Finding the thickness of a hydrogen-capped film with (110) faces that gives GeSn (zinc blende) a chosen ionisation energy

For GeSn (zinc blende), the aim is an ionisation energy of 4.933 eV, within 0.020 eV. The thickness of a hydrogen-capped film with (110) faces is varied, and each setting is calculated with PBE in GPAW. The accessible settings are limited to 4.4, 6.6, 8.8 and 11 Å.

At 11 Å, the first calculation gives 4.485 eV. The first run used an extreme setting, and its value was too low. Only settings on one side therefore remain. The next run uses 8.8 Å. It gives 4.549 eV. The value moved toward the target but did not reach it. A run further along, at 6.6 Å, gives 4.673 eV. Since the last step fell short, the setting is pushed further to 4.4 Å. The result is 4.946 eV. The target of 4.933 eV is thus met within the tolerance. The search ends after four runs.